Which pressure gives Sc2AlP3 (P-6m2) a volume per atom of 16.94 Å³, within 0.08 Å³? Runs with PET-OMAD-S in UPET 0.3.1 settle the question. Calculations are available only at the following settings: 0, 2.5, 5 and 10 GPa.

The first run, at 0 GPa, gives 17.80 Å³. The value so far is too high. Since pressure lowers the volume per atom, the next run uses 5 GPa, which gives 16.96 Å³. This is within the tolerance, which ends the search after two runs.